# Finding the right pressure for a chosen shortest interatomic distance in CdTe (zinc blende)

The aim is to find the pressure that gives CdTe (zinc blende) a shortest interatomic distance of 2.89 Å, within 0.01 Å. This is worked out with a series of calculations using r2SCAN in the unnamed plane-wave code. Only -2, -1, 0, 0.9, 2.1, 4.5, 9, 15, 22.5 and 30 GPa are available as settings for the runs.

The first run, at 2.1 GPa, gives 2.80 Å. The value so far is too low. Since pressure usually brings the atoms closer together, the next setting to try is -1 GPa, which gives 2.87 Å. A straight line through the last two runs reaches the target at about -1.89 GPa. The nearest available setting is -2 GPa, which gives 2.89 Å. That is close enough, and the search ends.

All of the runs mentioned so far are collected below, in the order they were done.

```
pressure (GPa)  shortest distance (Å)
2.1                              2.80
-1                               2.87
-2                               2.89
```